The aim was to find, among 10 crystals of space group P2_1/c, one whose band gap is 1.628 eV to within 0.200 eV. I used PBE0@PBE in GPAW and calculated one candidate at a time. I had relaxed the crystal structures with PBEsol before these calculations.

I already had the mean atomic mass for each candidate, as given below.

```json
[
  {"candidate": "ZrS2", "mean atomic mass (u)": 51.8},
  {"candidate": "Zn3P2O8", "mean atomic mass (u)": 29.7},
  {"candidate": "ZrHfO4", "mean atomic mass (u)": 55.6},
  {"candidate": "Sr2CaWO6", "mean atomic mass (u)": 49.5},
  {"candidate": "CsHSO4", "mean atomic mass (u)": 32.9},
  {"candidate": "SrGa2As2", "mean atomic mass (u)": 75.4},
  {"candidate": "LiAgF4", "mean atomic mass (u)": 31.8},
  {"candidate": "Ca2ZrSnS6", "mean atomic mass (u)": 48.2},
  {"candidate": "ZrSe2", "mean atomic mass (u)": 83.1},
  {"candidate": "La2CdSnO6", "mean atomic mass (u)": 60.5}
]
```

I relied on a trend seen in earlier results for crystals of space group P2_1/c: where the mean atomic mass is higher, the band gap mostly falls. The first candidate is LiAgF4, and its band gap comes out as 4.516 eV. That is too high, so I turned next to a crystal with a higher mean atomic mass: ZrHfO4, whose mean atomic mass is 55.6 u. It gives 6.441 eV. Here the result for ZrHfO4 went against the rule of thumb, away from the target. Since the mean atomic mass does not settle it, the search continues. Since the result is too high, the next candidate has a higher mean atomic mass. I chose ZrSe2 (83.1 u), which gives 1.712 eV. I therefore take this crystal as the answer to the search, after three runs in total.